### Finding the strain along [1-100] under uniaxial stress that gives ZrHf4C4O (R3m) a chosen volume per atom

We look for the strain along [1-100] under uniaxial stress that brings the volume per atom of ZrHf4C4O (R3m) to 12.50 Å³, within 0.01 Å³, using PBE calculations in VASP 6.6.1. Only the settings -0.8, 0, +0.8 and +1.6 % are available for runs.

At 0 % the first run gives 12.56 Å³.

So far the value is too high, and stretching a crystal usually gives it more volume. Hence the next run uses -0.8 %. Result: 12.51 Å³. That is within the tolerance. The search stops here, after two runs.